Target: a band gap of 0.60 eV, within 0.05 eV, among 9 crystals that contain tellurium. Each candidate is calculated separately with PBE+D3 in CP2K 2026.2. Before these calculations, the structures had been relaxed with r2SCAN.

The candidates, with their mean atomic mass, which is known already:

```
candidate      structure  mean atomic mass (u)
Cd2Hg2Te3Se          R3m                   136
Hg4Te3Se           I-42m                   158
Mg2ZnCd2HgTe6         C2                   109
K2TeOF4             Cmcm                    37
ZnHgTeSe             R3m                   118
Mg2ZnCd2HgTe6         P1                   109
Cd4Te3Se           I-42m                   114
Zn4Te3Se           I-42m                    90
Sr2CuTeO6           I4/m                    46
```

Among crystals that contain tellurium, a higher mean atomic mass has mostly gone with a smaller band gap in earlier results, so the search uses that as a guide. Mg2ZnCd2HgTe6 (P1) goes first and comes out at 0.90 eV. Too high. Going to a higher mean atomic mass, I picked ZnHgTeSe (118 u), which gives 0.00 eV. A straight line through the last two results puts the target at a mean atomic mass of about 112 u. Among the remaining candidates, Cd4Te3Se comes nearest, at 114 u. It gives 0.58 eV. This crystal fits the target of 0.60 eV. The search ends here.